The task is to find the strain along [100] under uniaxial stress at which Li4Ag2BiSb (P4/nmm) has a uniaxial stress of −0.41 GPa, to within 0.08 GPa, using calculations with LDA in SIESTA 5.4.2. Only -1, -0.5, +0.5 and +1 % are available as settings for the runs, and any answer must be chosen from among them.

Our first run is at −1 %, and it comes out at −0.75 GPa. Since the value is too low and more stretching needs more tensile stress, there is no need to test settings on the other side. The next run, at +0.5 %, produces 0.39 GPa. A linear estimate from the last two runs puts the target at roughly −0.55 %. The nearest setting available is −0.5 %, which gives −0.36 GPa. This is close enough to −0.41 GPa, so the answer is −0.5 %, where we obtain −0.36 GPa. The search took three runs.